Finding the biaxial strain in the (10-10) plane that gives Zn2Al2O5 (P6_3/mmc) the wanted volume per atom

So, for Zn2Al2O5 (P6_3/mmc), we're looking for the biaxial strain in the (10-10) plane where the volume per atom comes out at 10.134 Å³, within 0.010 Å³. Each run is a PBEsol calculation in VASP. Before guessing, remember that the setting can only be -3, -2, -1 and 0 %, because those are the runs we are able to do.

Our first run is at 0 %, and it returns 10.230 Å³.

Here is the reasoning. The value is too high, and stretching a crystal usually gives it more volume. Following that, we pick -2 % and get 10.047 Å³.

If the change were linear, the target would be at about -1.0 %. Nearest to that is -1 %, and the run there gives 10.136 Å³.

So we are within the tolerance of the target and can stop here.